## Tuning the volume per atom of BN (P-6m2) by varying the biaxial strain in the (0001) plane

This search looked for the biaxial strain in the (0001) plane that gave BN (P-6m2) a volume per atom of 9.12 Å³, within 0.03 Å³. The volume per atom was calculated with rev-vdW-DF2, using VASP 6.6.1. Runs were possible only at the settings -1.6, -0.8, 0, +0.8 and +1.6 %, so the calculations were limited to these values.

The first setting tried was -1.6 %, and the result was 8.55 Å³. At this point the value was too low. From physics, stretching a crystal usually gives it more volume. Following this, 0 % was run next and gave 8.84 Å³. From a straight line through the two most recent runs, the target lay at about +1.54 %. The next run was made at +1.6 %, the nearest available setting, and gave 9.13 Å³. This met the target of 9.12 Å³ within the tolerance, so the search was complete.

The table below gives every run that was made, in the order in which it was done.

```
strain (%)	volume per atom (Å³)
-1.6	8.55
0	8.84
1.6	9.13
```